**Searching crystals of space group I-4m2 that contain germanium for a target elastic constant C33**

Here the question is which of 9 crystals of space group I-4m2 that contain germanium gives an elastic constant C33 of 131.12 GPa. A deviation of 10.00 GPa is allowed. The elastic constant C33 is calculated candidate by candidate, using SevenNet-0 in SevenNet.

The mean nearest-neighbour distance of every candidate is known from earlier calculations. Here they are.

```
candidate   mean nearest-neighbour distance (Å)
ZrSi4Ge5                                 2.4359
ZrSiGeSnO8                               1.7793
Ti2SiGeO8                                1.7465
HfSi4Ge5                                 2.4356
HfTiSiGeO8                               1.7630
Si4Ge5Pb                                 2.4684
TaSi4Ge5                                 2.4240
Ge5SnPb4                                 2.7690
Hf2SiGeO8                                1.7722
```

For crystals of space group I-4m2 that contain germanium, earlier results link two properties. When the mean nearest-neighbour distance is larger, the elastic constant C33 is mostly lower. The search follows this trend. The first calculation is for ZrSi4Ge5. It gives an elastic constant C33 of 120.47 GPa. The value is too low. The next crystal, TaSi4Ge5, has a smaller mean nearest-neighbour distance: 2.4240 Å. It gives 133.16 GPa. The value lies within the tolerance. The crystal we wanted has been found.